This search covers 11 crystals that contain scandium. The target is a maximum zone-centre phonon frequency without LO shift of 608.6 cm⁻¹, within 10.0 cm⁻¹. We run MACE-MPA-0 in MACE for one candidate at a time. Earlier calculations give the bulk modulus of each candidate. The table lists them.

\begin{tabular}{lr}
\hline
candidate & bulk modulus (GPa) \\
\hline
LaSc2AlO6 (R32) & 136 \\
LaSc2AlO6 (R3) & 148 \\
ScGa3In2N6 (P31m) & 113 \\
ScAl3Ga2N6 (Cm) & 163 \\
ScTi4AlN2 (P-6m2) & 132 \\
LuScSi2O7 (C2) & 153 \\
Sc2TiAlO6 (R32) & 148 \\
HoScSb2 (R-3m) & 64 \\
ScAlO3 (R3c) & 180 \\
YSc2In2N5 (R-3m) & 158 \\
ScGaB2N4 (Amm2) & 224 \\
\hline
\end{tabular}

Earlier results for crystals that contain scandium show a pattern. Those with a higher bulk modulus mostly have a higher maximum zone-centre phonon frequency without LO shift. This guides our choice.

The search begins with HoScSb2, which gives 213.9 cm⁻¹.

The result is too low. Next comes a crystal with a higher bulk modulus. We take LaSc2AlO6 (R32) (136 GPa) and get 668.5 cm⁻¹.

A straight line through the last two results reaches the target at a bulk modulus of about 127 GPa. The nearest remaining candidate is ScTi4AlN2, with 132 GPa. We get 507.6 cm⁻¹.

The target was 608.6 cm⁻¹. Based on the results and the rule behind the search, the bulk modulus of the wanted crystal should lie between 132 GPa and 136 GPa. No candidate left to try has a bulk modulus there. The nearest value came from LaSc2AlO6 (R32): 668.5 cm⁻¹.